## The lattice parameter a of MgS (rock salt) as a function of pressure: search for the target value

The pressure at which the lattice parameter a of MgS (rock salt) reaches 5.02 Å within 0.01 Å is sought. It is determined by PBEsol calculations with Quantum ESPRESSO. The settings available for runs are limited to 0, 3, 6, 9 and 12 GPa.

A first run is made at 0 GPa, giving 5.18 Å. It is known that pressure usually shortens the lattice parameters. With the current value too high, 6 GPa was therefore chosen next, and 5.07 Å was obtained. A straight line through the last two runs reaches the target at about 8.7 GPa. The nearest available setting is 9 GPa, which gives 5.02 Å. With 5.02 Å at 9 GPa, the 5.02 Å target is reached after three runs.